## The bulk modulus of Th2Zn (I4/mcm) and the share of Th replaced by La needed to reach a given value

Our aim is to find the share of Th replaced by La at which Th2Zn (I4/mcm) has a bulk modulus of 56 GPa, within 2 GPa. To this end we carry out a series of PBEsol calculations in the unnamed code. The only settings at which we can run the calculation are 0, 25, 50, 75 and 100 %.

The search opens with a run at 100 %, which gives 43 GPa. A value that is too low at an end of the range tells us which way to go, since settings exist on one side only. The next step is 50 %, and this run gives 59 GPa. The target now lies between the results at 50 % and 100 %, so we try 75 %, which lies between them. It gives 51 GPa. The neighbouring settings 50 % and 75 % give results on either side of the target of 56 GPa, yet neither falls within the tolerance. The closer of the two is 50 %, with 59 GPa, and a straight line between the two results would reach the target at about 59 %.

All of the runs described above appear in the table below, which keeps them in the order in which they were made.

| share replaced (%) | bulk modulus (GPa) |
|---|---|
| 100 | 43 |
| 50 | 59 |
| 75 | 51 |